# Finding the share of Si replaced by Ge at which Si3SnO8 (C2) reaches a target refractive index

The refractive index of Si3SnO8 (C2) depends on the share of Si replaced by Ge. Runs with r2SCAN in the unnamed plane-wave code are used to find where it comes to 1.690, within 0.010. Runs can only be done at 0, 33.3, 66.7 and 100 %. Nothing in between is available.

At 33.3 %, the first calculation yields 1.609.

The first value lies below the target. Which way to move is not yet known, so a second run follows at 0 %, with 1.558.

The linear estimate from the last two runs puts the target near 86 %. We run at 100 %, the closest setting, and obtain 1.711.

Between 33.3 % and 100 % the value crosses the target, so 66.7 % is tried next, giving 1.661.

Settings 66.7 % and 100 % are neighbours, and their results enclose 1.690. Both miss the tolerance. The best available choice is 100 %, giving 1.711, while a straight line between the two results crosses the target at about 86 %.